Screening crystals that contain selenium for a chosen minimum direct gap

Goal: among 13 crystals that contain selenium, find one whose minimum direct gap is 1.41 eV within 0.04 eV. Calculations use optB88-vdW in VASP, one crystal at a time. All crystal structures had been relaxed with rev-vdW-DF2 before these calculations. The mean atomic mass of each candidate is already known:

```
candidate,structure,mean atomic mass (u)
Zr2SeS3,P3m1,59.6
Ge3SnTe2Se2,Pm,93.7
SnPb3Te2Se2,Pm,144.2
GeBi3SbSe7,P3m1,114.5
Pt2SeS3,P3m1,94.2
Ga4TeSe3,P6_3mc,80.4
GeBiSbSe4,R3m,102.8
Ge2SeS,P2_1/m,64.1
Pb8Se7S,Amm2,140.2
MoTeSe,P-3m1,100.8
MoSe2,P6_3/mmc,84.6
GeSe,Pnma,75.8
SnSe,Pnma,98.8
```

We use a trend from earlier results for crystals that contain selenium: where the mean atomic mass is higher, the minimum direct gap is mostly smaller.

The search begins with MoTeSe. The result is 1.22 eV.

Below target. MoSe2 has a lower mean atomic mass, 84.6 u, and gives 1.42 eV.

This crystal fits, and the search is done after two runs.